To determine the share of W replaced by Re that gives W3MoO12 (P4mm) a volume per atom of 14.00 Å³ (within 0.06 Å³), I performed calculations with PBE in VASP. Calculations are available only at the following settings: 0, 33.3, 66.7 and 100 %.

I started the search at 0 %, where the value comes out as 14.36 Å³. I began at one end of the range of settings, and the result there was too high. All remaining candidates lie on the opposite side, so the second run uses 33.3 %. It gives 14.14 Å³. On a linear estimate from the last two runs, the target lies at about 54 %. The next run was therefore at 66.7 %, which is as close as the settings allow, and it gives 13.83 Å³. I have to conclude that none of the available settings is within the tolerance. The results for the neighbours 33.3 % and 66.7 % bracket the target of 14.00 Å³. Of these, 33.3 % comes closest, giving 14.14 Å³. A straight line through the two results would meet the target at roughly 48 %.